**Search over biaxial strain in the (11-20) plane for a target density in In3CoCu (P3m1)**

For In3CoCu (P3m1), we searched for the biaxial strain in the (11-20) plane at which the density equals 7.99 g/cm³ to within 0.01 g/cm³, using PBE as implemented in SIESTA 5.4.2. Only the settings -1, 0, +1 and +2 % are accessible in these calculations.

The first run, at −1 %, gives 8.25 g/cm³. At this point the value is too high. It is known that stretching a crystal usually lowers its density. Following this, we chose 0 %, which gives 8.16 g/cm³. Fitting a straight line to the last two points gives an estimate of about +1.9 %. The next run is at the nearest available setting, +2 %, and gives 7.99 g/cm³. This is within the tolerance of the target, and the search ends here.

To make the procedure easier to follow, the runs described above are listed here in the order they were made.

\begin{tabular}{lr}
\hline
strain (\%) & density (g/cm³) \\
\hline
-1 & 8.25 \\
0 & 8.16 \\
2 & 7.99 \\
\hline
\end{tabular}